This entry records a search among 10 crystals that contain sulfur for one with a Young's modulus of 7.14 GPa, within 1.00 GPa. Candidates are calculated one after another with SevenNet-l3i5+D3(BJ), using SevenNet. Each candidate's volume per atom is already known from earlier work and is given in the table below.

| candidate | structure | volume per atom (Å³) |
|---|---|---|
| Bi4Se5S | Pm | 27.782 |
| TiSnSe3S | P3m1 | 22.552 |
| Ga3In3Se4S2 | Cm | 25.960 |
| Bi4Te2Se3S | Pm | 29.773 |
| In6Te4SeS | Cm | 29.121 |
| WMoSe2S2 | P-6m2 | 18.530 |
| Sr4Se3S | Pm-3m | 29.302 |
| CsKSI3Br3 | R3m | 36.134 |
| Mg3Cd3Se5S | P3m1 | 26.786 |
| In6Te5S | Cm | 30.013 |

Earlier results for crystals that contain sulfur show that those with a larger volume per atom mostly have a lower Young's modulus, which guides the choice of candidate.

Starting with TiSnSe3S, the result is 45.70 GPa. This is too high, so a crystal with a larger volume per atom is tried next: CsKSI3Br3, whose volume per atom is 36.134 Å³. It gives 7.22 GPa. The search is complete after two runs, as this is the crystal sought.